**Finding a chosen band gap among crystals of space group Amm2**

Which of 13 crystals of space group Amm2 has a band gap of 2.20 eV, within 0.10 eV? The band gap is calculated for one candidate at a time. The calculations use PBE in Quantum ESPRESSO 7.5.

The formation energy of every candidate is known from earlier calculations. Here they are.

| candidate | formation energy (eV/atom) |
|---|---|
| Li2NbVO6 | -2.37 |
| Nb2Co3Mo3 | 0.19 |
| KMgZn3AsO3 | -1.11 |
| ZrHf3N2 | -1.24 |
| MgZnO2 | -1.98 |
| Ta2Co3Mo3 | 0.17 |
| NaYZr2O6 | -3.10 |
| Ni2Pt4Si3 | -0.62 |
| Ta2Nb3C2N3 | -0.81 |
| NaLaTi2O6 | -3.04 |
| Nb3Mo2CN4 | -0.81 |
| TaAlPb2O6 | -2.17 |
| ZrHf3O8 | -3.47 |

Among crystals of space group Amm2, a higher formation energy mostly goes with a smaller band gap. Earlier results show this. We use it to pick the next candidate.

The search begins with Nb2Co3Mo3. The band gap is 0.00 eV.

That is too low. So the next crystal should have a lower formation energy. The choice is MgZnO2, with a formation energy of -1.98 eV/atom. It gives 1.70 eV.

Draw a straight line through the last two results. It reaches the target near a formation energy of -2.62 eV/atom. The closest remaining candidate is Li2NbVO6, with -2.37 eV/atom. Its result is 2.20 eV.

That is close enough to 2.20 eV. So this crystal is the answer. It took three runs.